Tuning the net spin moment per atom of Fe2CoGe (F-43m) by biaxial strain in the (110) plane

The target is a net spin moment per atom of 1.43 μB for Fe2CoGe (F-43m), within 0.01 μB. We calculate with r2SCAN in GPAW to locate the biaxial strain in the (110) plane that gives it. Runs are available at -2, -1, 0, +1 and +2 % and at no other setting.

The first run, at 0 %, gives 1.47 μB. This is too high, and one run does not show which way to go, so we try +1 % next. It gives 1.50 μB. The linear estimate from the last two runs points to about -1.3 %, so we run at -1 %, the closest available setting. It yields 1.45 μB. A straight line through the two latest points meets the target near -1.8 %. At -2 %, the closest available setting, we obtain 1.43 μB. This falls inside the tolerance, and no further run is needed.

We collect all runs in the following table, in the order in which they are made.

```
strain (%)  net moment per atom (μB)
0                               1.47
1                               1.50
-1                              1.45
-2                              1.43
```